For Ge (diamond), the aim is an electron affinity of 4.213 eV within 0.006 eV. The thickness of a hydrogen-capped film with (111) faces is varied, and each setting is calculated with PBEsol in VASP. The geometries were taken from an earlier relaxation with PBE. The calculations are restricted to the following settings: 6.7, 10, 13.3 and 16.6 Å.

The initial setting is 10 Å, and it gives 4.198 eV.

The first value is too low. A run at 16.6 Å is needed to establish the direction, and it gives 4.242 eV.

The target is enclosed by the runs at 10 Å and 16.6 Å. A run at 13.3 Å, between these two, yields 4.214 eV.

The search is therefore complete after three runs.